**Finding the biaxial strain in the (001) plane that gives KMgSb (P4/nmm) a chosen maximum zone-centre phonon frequency without LO shift**

The question here is at which biaxial strain in the (001) plane the maximum zone-centre phonon frequency without LO shift of KMgSb (P4/nmm) reaches 278.62 cm⁻¹, to within 1.00 cm⁻¹. We answer it with LDA calculations in VASP. Runs were not possible at arbitrary settings. We could use -4.5, -3, -1.5 and 0 % and no others.

A first run at −3 % returns 285.04 cm⁻¹. This is too high, and a single run does not tell us which way to go. So we make a second run, at 0 %, which gives 271.95 cm⁻¹. From a linear estimate based on the last two runs, about −1.5 % should reach the target. The closest setting available is −1.5 %, giving 278.45 cm⁻¹. That is close enough to the target of 278.62 cm⁻¹, and no further runs were needed. In total the search took three runs.

All runs mentioned so far appear below, listed in the order they were made.

```
strain (%)  max. phonon at Γ, no LO shift (cm⁻¹)
−3                                        285.04
0                                         271.95
−1.5                                      278.45
```